Searching single layers for a target ionisation energy

The target is an ionisation energy of 7.53 eV, within 0.10 eV. There are 13 single layers to choose from. Candidates are calculated one by one, using PW91 in SIESTA 5.4.2.

We start from known values. Earlier calculations give the band gap of all candidates, listed here.

```
candidate,band gap (eV)
GeSn3Se7S,0.5
GeSe,1.3
PtSe2,1.3
Al2Cl5F,5.3
Hf2TiS6,0.6
ZrPtSe4,0.8
PtTe2,0.7
PtS2,1.8
PbCl2,3.1
ZrTiPtS6,0.9
AlCl3,5.3
MnCdCl4,2.3
GeTe,1.0
```

Earlier results for single layers show a trend. Those with a larger band gap mostly have a higher ionisation energy. This guides the choice. First comes PtTe2. Its result is 4.67 eV. That is too low. So the next crystal should have a larger band gap. The choice is Al2Cl5F, with a band gap of 5.3 eV. It gives 7.56 eV. This crystal meets the target of 7.53 eV. The search is complete.